The task is to find the share of S replaced by Te that gives InBiS3 (R3m) a lattice parameter a of 7.402 Å, to within 0.030 Å. The lattice parameter a is calculated with r2SCAN+D3(BJ) in VASP 6.6.1. The available runs are limited to 0, 33.3, 50, 83.3 and 100 %.

The search starts at 33.3 %, where the value is 7.012 Å.

The result lies below the target. A single run cannot reveal the trend, so the next run is at 50 %. The value there is 7.200 Å.

A linear estimate from the last two runs puts the target near 68 %. We run at 83.3 %, the closest available setting, and obtain 7.306 Å.

A further step in the same direction is needed. The run at 100 % gives 7.468 Å.

No available setting meets the target of 7.402 Å. The two neighbouring settings 83.3 % and 100 % give results on either side of it. Both miss the tolerance. The nearest result is that of 100 %, which gives 7.468 Å. Linear interpolation places the target at about 93 %.